To find the biaxial strain in the (001) plane for which the shear modulus of GaAlN2 (P4/mmm) equals 193 GPa within 2 GPa, we run a series of PBEsol calculations in Quantum ESPRESSO. The calculations are limited to a fixed set of settings, namely -2.4, -1.2, 0, +1.2 and +2.4 %.

The first run, at 0 %, gives 186 GPa. The result lies below the target. To learn which way to go, we add a run at +2.4 %, which gives 167 GPa. A linear estimate through the two most recent results points to about -0.9 %. At -1.2 %, the nearest setting available, we get 194 GPa. The result falls within the tolerance, which completes the search in three runs.